The question here is simple: which share of Ga replaced by Mg gives GaP (zinc blende) a maximum gap near the Fermi level of 1.50 eV, to within 0.02 eV? We answer it step by step with rSCAN calculations in VASP. A separate method, PBE, was used to relax the crystal structures before these calculations were run. Runs are possible at 0, 6.25, 12.5 and 25 %, and at no other settings in between or beyond these.

At 6.25 %, the first run comes out at 1.85 eV.

We are above the target, and we cannot tell from one result which way to go. A run at 25 % gives 1.50 eV. This is near enough to 1.50 eV, so we stop after two runs.